The task is to find, among 13 crystals that contain tin, a crystal whose effective hole mass is 1.147 mₑ to within 0.050 mₑ. Each candidate is calculated in turn with SCAN, using VASP. Before these calculations, all structures were relaxed with a different method, r2SCAN. The following table shows the minimum direct gap for each candidate, as obtained in earlier calculations.

<table>
<tr><th>candidate</th><th>structure</th><th>minimum direct gap (eV)</th></tr>
<tr><td>HfSnS4</td><td>Imma</td><td>0.74</td></tr>
<tr><td>MgCdSn2P4</td><td>I-4</td><td>1.19</td></tr>
<tr><td>Si2GeSnO8</td><td>Pmmm</td><td>3.09</td></tr>
<tr><td>Si5SnN8</td><td>Pm</td><td>3.64</td></tr>
<tr><td>SnH5CI3N2</td><td>Amm2</td><td>0.94</td></tr>
<tr><td>Ba2TiSnO6</td><td>P4/mmm</td><td>3.26</td></tr>
<tr><td>HfGe4SnO8</td><td>P2/m</td><td>1.95</td></tr>
<tr><td>Ti2SnPb3O9</td><td>Cm</td><td>3.04</td></tr>
<tr><td>Si4GeSn</td><td>P3m1</td><td>0.58</td></tr>
<tr><td>Ti4PdPt3Sn4</td><td>P-43m</td><td>0.92</td></tr>
<tr><td>MgAl2SnO6</td><td>R32</td><td>2.22</td></tr>
<tr><td>GeSnO4</td><td>P2_1/c</td><td>1.70</td></tr>
<tr><td>Na2SnAs2</td><td>Ibam</td><td>1.13</td></tr>
</table>

We can guide the search with a trend seen in earlier results for crystals that contain tin: where the minimum direct gap is larger, the effective hole mass is mostly larger as well.

Our first choice is SnH5CI3N2. Its effective hole mass is 0.128 mₑ. Because the value is below the target, we look for a larger minimum direct gap and take Ba2TiSnO6 (3.26 eV). Its result is 1.163 mₑ. With this result the search is over, because this crystal is the one being sought.